Using VASP with PBEsol, the search determines the strain along [100] under uniaxial stress at which the density of states near the Fermi level of MnGaNi2 (I4/mmm) equals 0.493 states/eV per atom, within a tolerance of 0.007 states/eV per atom. Calculations are limited to a fixed set of settings, namely -3, -1.5, 0, +1.5 and +3 %.

The initial run is made at +3 % and returns 0.557 states/eV per atom. With the starting setting at the edge of what is available and its result above the target, the search can only proceed in one direction. It moves to +1.5 %, where the calculation returns 0.496 states/eV per atom. With this, the target of 0.493 states/eV per atom is met within the tolerance, and no further runs are needed.